# Matching a target refractive index among crystals of two elements

Among 12 crystals of two elements, which one comes to a refractive index of 2.24, within 0.05? To find out, LDA calculations are run in VASP 6.6.1, one crystal at a time. These values rest on structures relaxed earlier with r2SCAN. From previous calculations, the minimum direct gaps of the candidates are:

```
candidate          minimum direct gap (eV)
ZnS (P6_3mc)                         1.951
MgH2 (Pa-3)                          3.045
SnO2 (Pbcn)                          1.355
TiO2 (rutile)                        1.768
SiO2 (I-42d)                         5.707
ZnS (zinc blende)                    1.921
GeO2 (rutile)                        1.738
MgH2 (Pnma)                          3.200
MgH2 (rutile)                        4.285
MgH2 (Pbcn)                          3.449
SiC (wurtzite)                       3.891
SiO2 (C222_1)                        5.499
```

For crystals of two elements, earlier results suggest that minimum direct gap and refractive index move in opposite directions: a larger minimum direct gap usually means a lower refractive index. This is how the candidates are chosen.

Candidate 1 is ZnS (zinc blende). The calculation gives 2.48.

The result is too high. We move to a crystal with a larger minimum direct gap, MgH2 (Pa-3) (3.045 eV), which gives 2.21.

This crystal is the one that was looked for, so the search stops here.